Here we look for the biaxial strain in the (001) plane at which the density of Ni2Pd2Si3Ge (Pm) equals 7.24 g/cm³, within 0.01 g/cm³, based on PBE calculations in GPAW. Runs are available only at the following settings: -1.5, -1, -0.5 and 0 %.

Starting at 0 %, the calculation gives 7.17 g/cm³. So far the result is too low. It is known that stretching a crystal usually lowers its density, which points the search toward -1 %. That run gives 7.24 g/cm³. That is within the tolerance, so the search ends here.